Among 8 crystals of two elements, we look for one whose minimum direct gap equals 10.82 eV, within 0.20 eV, calculating one candidate after another with DD-RSH-CAM in VASP 6.6.1. Before these calculations, we relax all crystal structures with PBEsol.

The mean atomic mass of each candidate is already known and appears in the table below.

```
candidate          mean atomic mass (u)
ZnO (rock salt)                      41
SiO2 (P4_12_12)                      20
GeO2 (P4_12_12)                      35
ZnO (zinc blende)                    41
MgO (rock salt)                      20
Y2Se3 (P-3m1)                        83
PbF2 (Pnma)                          82
Sc2Se3 (P-3m1)                       65
```

Earlier results for crystals of two elements show that those with a higher mean atomic mass mostly have a smaller minimum direct gap. This guides the choice of the next candidate.

For the first candidate, Y2Se3, the calculation yields a minimum direct gap of 2.52 eV. This is too low, so the next candidate has a lower mean atomic mass: SiO2, at 20 u. It gives 10.73 eV. This meets the target of 10.82 eV, and the search stops after two runs.